The target is a band gap of 2.7 eV, within 0.1 eV. The candidates are 12 crystals that contain lithium. They are calculated one after the other with r2SCAN in the unnamed plane-wave code.

Earlier calculations give the formation energy for each candidate. The values are listed below.

| candidate | structure | formation energy (eV/atom) |
|---|---|---|
| Li2Pd2PtSN8 | C2/m | 0.75 |
| Li4VCO6 | C2 | −2.18 |
| LiCdAuSn | F-43m | −0.25 |
| LiSbS2 | P2_1/m | −0.77 |
| LiGaO2 | P6_3/mmc | −1.97 |
| Li2HgSiSe4 | Ama2 | −0.84 |
| LiCu2P2 | I4/mmm | −0.39 |
| KLiTa2O6 | Fm-3m | −2.85 |
| Li2MgBi | P4/mmm | −0.39 |
| LiAuB2C2 | P-3m1 | −0.03 |
| Li2ClF | P4/mmm | −2.43 |
| RbLiTaNbO6 | R3m | −2.75 |

Among crystals that contain lithium, those with a higher formation energy mostly have a smaller band gap. We use this trend to choose the next candidate.

Li2Pd2PtSN8 is calculated first and gives 0.0 eV. This is too low. The next candidate should have a lower formation energy. LiSbS2, at −0.77 eV/atom, gives 0.5 eV. The value falls short. A lower formation energy should help, so Li4VCO6 (−2.18 eV/atom) is next. It gives 1.1 eV. Since the result is too low, the next choice is KLiTa2O6, with a lower formation energy of −2.85 eV/atom. The calculation gives 2.7 eV. This crystal meets the target. No further candidates are needed.